**Finding a given maximum zone-centre phonon frequency without LO shift among crystals of space group P2/m that contain sulfur**

Which of 9 crystals of space group P2/m that contain sulfur comes to a maximum zone-centre phonon frequency without LO shift of 309.1 cm⁻¹, give or take 2.0 cm⁻¹? To find out, rVV10 calculations in the unnamed code are run for one candidate at a time. Earlier calculations give the mean nearest-neighbour distance of each candidate, as listed in the table below.

| candidate | mean nearest-neighbour distance (Å) |
|---|---|
| TiSnS4 | 2.500 |
| HfTiSe2S2 | 2.530 |
| SnSeS | 2.685 |
| SiSeS | 2.399 |
| Sb4Te4SeS | 3.018 |
| Pt3SnSe4S4 | 2.524 |
| HfPtS4 | 2.482 |
| PtSnS4 | 2.470 |
| GeSeS | 2.524 |

Within crystals of space group P2/m that contain sulfur, previous results suggest that a larger mean nearest-neighbour distance usually comes with a lower maximum zone-centre phonon frequency without LO shift, so the mean nearest-neighbour distance serves as a guide.

The first candidate is TiSnS4, with a calculated maximum zone-centre phonon frequency without LO shift of 328.9 cm⁻¹. That is too high, so a crystal with a larger mean nearest-neighbour distance is chosen next: HfTiSe2S2, whose mean nearest-neighbour distance is 2.530 Å. It gives 310.3 cm⁻¹. The result lies within the allowed deviation from the target, and this crystal ends the search.